The question here is which of 12 crystals with the wurtzite structure has a lattice parameter a of 3.20 Å, within 0.05 Å, with the lattice parameter a calculated for one candidate at a time at the rSCAN level in VASP. Each candidate's mean atomic mass, known from the outset, is collected in the table that follows.

| candidate | mean atomic mass (u) |
|---|---|
| SiSn | 73.4 |
| AlN | 20.5 |
| BeO | 12.5 |
| GaN | 41.9 |
| ZnTe | 96.5 |
| PdTe | 117.0 |
| CdTe | 120.0 |
| SiGe | 50.4 |
| BP | 20.9 |
| InN | 64.4 |
| InAs | 94.9 |
| AlAs | 51.0 |

For crystals with the wurtzite structure, earlier results show that the mean atomic mass and the lattice parameter a mostly rise together, with a higher mean atomic mass usually coinciding with a larger lattice parameter a, and the search made use of this. The first candidate is ZnTe, whose lattice parameter a comes out as 4.31 Å. Because the last value is too high, AlN is chosen next for its lower mean atomic mass of 20.5 u, yielding 3.10 Å. On a linear estimate from the two latest results, the target corresponds to a mean atomic mass of roughly 26.8 u, so BP (20.9 u), the closest of those left, is calculated next and yields 3.18 Å. This value matches the target of 3.20 Å within the tolerance, so this crystal is the one sought.